At what strain along [100] under uniaxial stress is the band gap of AlGaSbAs (Pmm2) equal to 0.70 eV, within 0.01 eV? mBJ calculations in VASP give the answer. Atomic positions and cells were first relaxed with PBE. The search is limited to -2, -1, 0, +1 and +2 %, as runs at other settings are not possible.

The first run, at 0 %, gives 0.80 eV. That is too high, and one run does not show which way to go. A second run at +1 % gives 0.82 eV. That step made things worse. At -2 %, on the opposite side, the result is 0.59 eV. A straight line through the two latest runs points to about -0.6 %. The run at -1 %, closest to it, gives 0.70 eV. This meets the target of 0.70 eV within the tolerance, and the search ends after four runs.